We want the pressure that brings the electronic permittivity of BaO (rock salt) to 4.282, to within 0.004. Calculations with PBEsol in the unnamed plane-wave code are used to find it. The workflow can run calculations only at 0, 2, 4 and 8 GPa.

At 8 GPa, the first calculation gives 4.366. The first run used the setting at one end of the available range, and its result was too high. That leaves only the settings on one side, so the workflow moves on to 2 GPa, which gives 4.303. The linear estimate from the last two runs is about 0.0 GPa, so the next run is at 0 GPa, the nearest available setting. It gives 4.281. This meets the target within the tolerance, and the search is complete after three runs.